**Search among films with (110) faces that contain tin for a wanted surface energy**

The task was to find which of 15 films with (110) faces that contain tin had a surface energy of 0.44 J/m², within 0.04 J/m². The surface energy was calculated with PET-OMat-S in UPET for one candidate at a time.

The mean nearest-neighbour distance of each candidate was already known from earlier calculations and is listed below.

```
candidate      crystal structure    film  mean nearest-neighbour distance (Å)
PdSn4(110)                  Ccce   8.6 Å                                 2.73
MoSnO4(110)               I4_1md   4.7 Å                                 1.85
SnPbO3(110)                 Cmcm   9.3 Å                                 2.12
Sn2SeS3(110)                Imm2  15.7 Å                                 2.59
Ni2AuSn(110)             Heusler   4.3 Å                                 2.63
SnAs(110)              rock salt   8.1 Å                                 2.76
NbCoSn(110)         half-Heusler   4.2 Å                                 2.42
SnPb4Se5(110)             I4/mmm   9.1 Å                                 3.00
Sn(110)                      fcc   3.4 Å                                 3.17
ZnSnP2(110)                I-42d   8.0 Å                                 2.41
PtSnSe4(110)                Imma  10.9 Å                                 2.53
LiNi2Sn(110)             Heusler  10.6 Å                                 2.52
Ti2HgSn(110)                Pmmm   4.8 Å                                 2.76
HfSnO4(110)               I4_1md   7.3 Å                                 2.02
Li2AgSn(110)             Heusler   9.2 Å                                 2.84
```

Earlier results for films with (110) faces that contain tin showed that those with a larger mean nearest-neighbour distance mostly had a lower surface energy, and this guided the choice of candidates.

1. The search began with Ni2AuSn(110). Its surface energy was calculated as 1.00 J/m².
2. Because the last result was too high, Sn(110), with a larger mean nearest-neighbour distance of 3.17 Å, was calculated next and gave 0.37 J/m².
3. A straight line through the last two results put the target at a mean nearest-neighbour distance of about 3.11 Å. Of the candidates left, SnPb4Se5(110) came nearest, at 3.00 Å, and it gave 0.20 J/m².
4. SnPb4Se5(110) did not follow the rule of thumb, and its result ended further from the target. The mean nearest-neighbour distance therefore did not fully decide the outcome, and we carried on. With the result too low, we chose SnAs(110), whose mean nearest-neighbour distance of 2.76 Å was smaller. Its calculation gave 0.35 J/m².
5. The value fell short of the target, so the search turned to a crystal with a smaller mean nearest-neighbour distance, PdSn4(110) at 2.73 Å. The result was 0.46 J/m².

This was the crystal we had been looking for, and the search ended there.